**Choice of strain along [110] under uniaxial stress to reach a specified band gap for BaSrHfSnO6 (F-43m)**

For BaSrHfSnO6 (F-43m), the strain along [110] under uniaxial stress is sought at which the band gap equals 5.872 eV within 0.008 eV. The search uses HSE06@PBE as implemented in GPAW. Each structure had already been relaxed with PBEsol, and these calculations were performed on the resulting geometries. Runs may be carried out at -0.75, 0, +0.75 and +1.5 %, and at no other settings.

A first calculation at 0 % returns 5.930 eV. Too high so far. A second run, needed to establish the direction, is made at -0.75 % and returns 5.967 eV.

On a linear estimate from the two most recent runs, the target lies near +1.18 %. A run at +1.5 %, the nearest available setting, gives 5.814 eV. The last two points, joined by a straight line, meet the target at around +0.65 %. Taking the nearest available setting, +0.75 %, the result is 5.874 eV. The target is reached to within tolerance, and the search ends.